The question here is which pressure gives Pd8SiGe3 (Pmm2) a density of 10.735 g/cm³, within 0.040 g/cm³. It is answered by a series of PBEsol calculations in VASP. Calculations are available only at the settings 0, 4, 8 and 16 GPa.

The initial run is made at 8 GPa and gives 10.948 g/cm³. The value so far is too high. Since pressure raises the density, the next run used 4 GPa, which gave 10.741 g/cm³. This is close enough to the target of 10.735 g/cm³, and the search stops.